I looked for the biaxial strain in the (001) plane at which the Fermi velocity of ScS (rock salt) comes to 7.19 ×10⁵ m/s, within 0.02 ×10⁵ m/s, using LDA in Elk. The crystal structures had been relaxed with r2SCAN before these calculations. Settings other than -1, 0, +1 and +2 % cannot be run.

Run one, at 0 %: 7.10 ×10⁵ m/s. This is below the target, and the direction is not yet known. A second run at +2 % gives 6.75 ×10⁵ m/s.

Wrong direction. The next run is at -1 %, on the opposite side, and gives 7.19 ×10⁵ m/s. That is within the tolerance of the target, so the search ends here.